The aim is the strain along [100] under uniaxial stress at which Ge4TeSe2S (Pm) has a uniaxial stress of −0.165 GPa, to within 0.030 GPa. Calculations use r2SCAN+rVV10 in VASP 6.6.1. Runs are restricted to -1.5, -0.75, +0.75 and +1.5 %, and the search is confined to these settings.

A first run at −1.5 % yields −0.321 GPa.

It is known that more stretching needs more tensile stress. Because the current value is too low, the next run used −0.75 % and obtained −0.150 GPa.

That result is within the tolerance, and the search stops after two runs.